For Sr3Ti2SnO9 (P4/mmm), which strain along [001] under uniaxial stress brings the mean nearest-neighbour distance to 2.1314 Å, within 0.0007 Å? We calculate it with MACE-MPA-0, using MACE 0.3.16. Only -2.4, -1.6, -0.8 and 0 % are possible settings for a run here.

The first run, at 0 %, gives 2.1363 Å. We are too high at the moment. We know that stretching a crystal usually moves its atoms apart. That points to -1.6 %, which gives 2.1275 Å. From the last two runs, a straight line gives about -0.89 %. Closest available is -0.8 %, which gives 2.1319 Å. That is within the tolerance, so the search stops here.

Here are all of those runs together, in the order we ran them.

| strain (%) | mean nearest-neighbour distance (Å) |
|---|---|
| 0 | 2.1363 |
| -1.6 | 2.1275 |
| -0.8 | 2.1319 |